## Looking among crystals of space group R-3m for one with a given band gap

Here the task is to pick, out of 12 crystals of space group R-3m, one whose band gap is 0.92 eV, within 0.10 eV. Each candidate is run separately with WC in GPAW. Structures came from an earlier relaxation with r2SCAN. The mean atomic mass is already known for every candidate, as listed below.

```json
[
  {"candidate": "TaAgN2", "mean atomic mass (u)": 79},
  {"candidate": "Y4Zr3HfO14", "mean atomic mass (u)": 47},
  {"candidate": "CuAg", "mean atomic mass (u)": 86},
  {"candidate": "Ba2CaB2O6", "mean atomic mass (u)": 39},
  {"candidate": "SrGaCu2", "mean atomic mass (u)": 71},
  {"candidate": "TaCuN2", "mean atomic mass (u)": 68},
  {"candidate": "W3Mo", "mean atomic mass (u)": 162},
  {"candidate": "K3Ag3As2", "mean atomic mass (u)": 74},
  {"candidate": "Zr2CN", "mean atomic mass (u)": 52},
  {"candidate": "YNi3", "mean atomic mass (u)": 66},
  {"candidate": "LiTaN2", "mean atomic mass (u)": 54},
  {"candidate": "GaCuO2", "mean atomic mass (u)": 41}
]
```

Going by earlier results for crystals of space group R-3m, those with a higher mean atomic mass mostly have a smaller band gap. This guides which one to try.

First up is YNi3, which gives 0.00 eV.

The value falls short, so the choice falls on GaCuO2, which has a lower mean atomic mass of 41 u. It gives 0.91 eV.

Close enough: this is the crystal that was wanted.